The task is to pick from 12 films that contain carbon the one whose ionisation energy comes within 0.10 eV of 6.53 eV. Calculations with PBE0@PBE in GPAW 26.7.0 are run for one candidate at a time. We start from structures that had already been relaxed with PBE.

The table below lists, for each candidate, the band gap obtained in earlier calculations.

| candidate | crystal structure | film | band gap (eV) |
|---|---|---|---|
| SiC3(11-20) | R3m | 5.7 Å | 1.91 |
| Si2CN4(100) | Aea2 | 8.3 Å | 5.76 |
| SiSnC2(11-20) | P6_3mc | 6.7 Å | 1.87 |
| SrCO3(110) | Pnma | 8.4 Å | 5.58 |
| Li2CO3(001) | C2/c | 11.5 Å | 7.52 |
| LiBC(11-20) | P6_3/mmc | 5.5 Å | 1.99 |
| Na4ZrCO6(100) | C2 | 9.3 Å | 5.07 |
| SiC(11-20) | wurtzite | 4.6 Å, H-capped | 5.42 |
| Li2CN2(100) | I4/mmm | 3.7 Å | 5.27 |
| SiCO4(010) | Cc | 3.9 Å | 8.71 |
| Al2CS(11-20) | R3m | 3.5 Å | 3.37 |
| ZrCdSeC(11-20) | P3m1 | 8.0 Å | 2.17 |

Earlier results for films that contain carbon show that those with a larger band gap mostly have a higher ionisation energy, and we use this to guide the choice among the candidates. The first candidate is SiSnC2(11-20), and its ionisation energy comes out as 5.75 eV. The value lies below the target, so the next candidate should have a larger band gap. We take Al2CS(11-20), with 3.37 eV, and obtain 5.80 eV. Since the result is too low, we choose Na4ZrCO6(100), whose band gap of 5.07 eV is larger. The calculation gives 6.01 eV. We are below the target and therefore move to a larger band gap. For Si2CN4(100), at 5.76 eV, we find 7.77 eV. If the last two results are joined by a straight line, the target falls at a band gap of about 5.27 eV. The remaining candidate closest to this is Li2CN2(100), with 5.27 eV, and we find 6.17 eV. A linear estimate from the last two points places the target at a band gap of roughly 5.38 eV. We therefore take SiC(11-20) (5.42 eV), the nearest of those left, and obtain 6.52 eV. With this result the search ends, since the crystal matches the target of 6.53 eV.